Find the pressure at which TaP (I4_1md) has a volume per atom of 15.42 Å³, within 0.05 Å³. The runs use PBE in Quantum ESPRESSO 7.5. The available settings are limited to 0, 2, 4 and 8 GPa.

The first run, at 0 GPa, gives 15.87 Å³. Because pressure lowers the volume per atom, a result that is too high calls for 2 GPa next. It gives 15.72 Å³. The last step pointed the right way but stopped short. At 4 GPa, further on, the result is 15.57 Å³. Right direction, but not far enough. Going on to 8 GPa gives 15.30 Å³. Between 4 GPa and 8 GPa the result passes 15.42 Å³, but no available setting lies within the tolerance. Best: 8 GPa, giving 15.30 Å³. A straight line through the two results gives about 6.2 GPa for 15.42 Å³.